Among 9 crystals that contain germanium, one with a refractive index at 589 nm with excitons of 2.92, within 0.04, is to be found. Candidates are calculated one at a time with G0W0+BSE in VASP. A separate HSE06 relaxation preceded these calculations. For guidance, the already known mean atomic mass of every candidate is tabulated below.

```
candidate   structure  mean atomic mass (u)
Li8GeSnO8        Amm2                 20.83
GeSe2        P4_12_12                 76.86
Zr2TiGeO8        Cmm2                 35.91
ZrSiGeSnO8      I-4m2                 36.55
GeSe2           I-42d                 76.86
SiGe5N8            Pm                 35.95
GeS2         P4_12_12                 45.58
GeO2         P4_12_12                 34.88
Zr2SiGeO8       I-4m2                 34.26
```

Earlier results for crystals that contain germanium show that those with a higher mean atomic mass mostly have a higher refractive index at 589 nm with excitons. This was used to guide the choice.

The first candidate is GeS2, with a refractive index at 589 nm with excitons of 2.45. Too low. Next comes GeSe2 (P4_12_12), whose mean atomic mass is higher (76.86 u). Result: 2.92. This crystal matches the target, so the search is stopped. Total: two runs.